**Finding the pressure that gives SrTe (rock salt) a target density**

The question here is at which pressure the density of SrTe (rock salt) reaches 5.20 g/cm³, within 0.02 g/cm³, and we answer it with r2SCAN calculations in GPAW. Only the settings 0, 1, 2 and 4 GPa are available for runs, so the search is limited to these.

A first run at 0 GPa comes out at 4.75 g/cm³. Our current value is too low. Physics points the way here: pressure raises the density. Following that, we moved to 1 GPa and obtained 4.88 g/cm³. Fitting a straight line through the two most recent results gives about 3.5 GPa, and the nearest setting, 4 GPa, yields 5.21 g/cm³. With that, the result sits within the tolerance of the target, and the search closes after three runs.